We search 13 films that contain calcium for one with an ionisation energy of 4.6 eV, within 0.2 eV, and calculate each candidate in turn with PBE in CP2K. We take the structures from an earlier relaxation with PBEsol. We start from the band gap of each candidate, which earlier calculations provide. These values appear in the table below.

| candidate | crystal structure | film | band gap (eV) |
|---|---|---|---|
| CaMgSi(010) | – | 9 Å, Mg at the surface | 0.3 |
| SrCaSn(010) | Pnma | 10.3 Å | 0.3 |
| SrCaPBr(110) | P4/mmm | 12.3 Å | 0.8 |
| CaV2O6(110) | C2/m | 3.4 Å | 2.7 |
| Ca2VN3(001) | C2/c | 17.2 Å | 1.6 |
| CaLi2GeO4(100) | I-42m | 10.3 Å | 3.6 |
| SrCa3O4(11-20) | R-3m | 8.6 Å | 2.0 |
| CaLi4MgSi2(11-20) | R3m | 6.7 Å | 0.2 |
| Ca2SnO4(010) | Pbam | 9.7 Å | 2.7 |
| CaF2(001) | Pnma | 3.5 Å | 7.5 |
| CaH2(010) | Pnma | 7.1 Å | 3.1 |
| CaGe2(11-20) | P6_3mc | 8.0 Å | 0.4 |
| Ca4SbAsO(100) | I4mm | 4.6 Å | 1.2 |

Earlier results for films that contain calcium suggest a rule of thumb. If the band gap is larger, the ionisation energy is mostly higher as well, and this steers the search.

First comes CaMgSi(010), with a result of 3.4 eV.

The result is too low. Next comes Ca2VN3(001), whose band gap is larger at 1.6 eV, and it yields 4.5 eV.

This crystal meets the target of 4.6 eV, so the search ends after two runs.